## Finding the strain along [110] under uniaxial stress that gives ScAl3N4 (Pm-3m) a target maximum zone-centre phonon frequency without LO shift

At which strain along [110] under uniaxial stress does the maximum zone-centre phonon frequency without LO shift of ScAl3N4 (Pm-3m) come to 709 cm⁻¹, within 1 cm⁻¹? Calculations with PBEsol in VASP answer the question. For this question, the data set offers runs at 0, +1, +2 and +3 % and nowhere else.

At +3 %, the first calculation yields 723 cm⁻¹. A value that is too high at the outermost setting leaves only one direction open. The search therefore tries +2 % next and obtains 717 cm⁻¹.

From a linear estimate through the last two points, the target lies near +0.7 %. We take +1 %, the nearest setting, and get 711 cm⁻¹. The direction is right but the step is too small. A run further on, at 0 %, gives 705 cm⁻¹. The search ends without a match. The target of 709 cm⁻¹ lies between the results for the neighbouring settings 0 % and +1 %, yet both miss the tolerance. Of the two, +1 % comes closest with 711 cm⁻¹. Linear interpolation puts the target at roughly +0.7 %.